Among 14 point defects in crystals that contain tin, one with a substitution energy of −2.0 eV is sought. The tolerance is 0.1 eV. Candidates are calculated one after the other with PBEsol in the unnamed plane-wave code.

The table below shows the change in volume per atom for each candidate. These values come from earlier calculations.

```
candidate  crystal structure                      defect  change in volume (%)
SnPb3Se4              Pmn2_1  Ge-doped, cell of 32 atoms                  −0.9
Mg2SnSe3                Immm  Ga-doped, cell of 30 atoms                  −2.1
Ge9Sn                    R3m  Al-doped, cell of 40 atoms                  −1.3
Si3Ge6Sn                  Cm   P-doped, cell of 30 atoms                   0.1
GeSn2Te4                 P-1  Al-doped, cell of 35 atoms                  −1.0
Sr2SnO4                 Cmce  In-doped, cell of 28 atoms                   1.1
Ca2SnO4                 Pbam  Si-doped, cell of 28 atoms                  −3.8
BeSnAs2                I-42d  Si-doped, cell of 32 atoms                  −1.9
ZnCdSn2O6                 R3  Ta-doped, cell of 40 atoms                   0.8
Si3Ge3Sn2                 Cm  Al-doped, cell of 32 atoms                   0.5
ZnSnP2                 I-42d  Br-doped, cell of 32 atoms                   2.4
AgSn2               fluorite  In-doped, cell of 24 atoms                  −0.3
Si7Sn3                   R3m  Bi-doped, cell of 40 atoms                   0.8
In4Sn3Pb               I-42m  Bi-doped, cell of 32 atoms                  −0.2
```

Among point defects in crystals that contain tin, a larger change in volume per atom mostly goes with a higher substitution energy. Earlier results show this. The choice of candidate follows from it.

First candidate: Br-doped ZnSnP2. The calculation gives 0.9 eV.

The result is too high. Next comes Al-doped GeSn2Te4, with a smaller change in volume per atom of −1.0 %. Its value is −0.3 eV.

That is too high. The next candidate has a smaller change in volume per atom. It is Si-doped Ca2SnO4, with a change in volume per atom of −3.8 %. It gives −2.0 eV.

That is the crystal looked for. No further candidates are needed.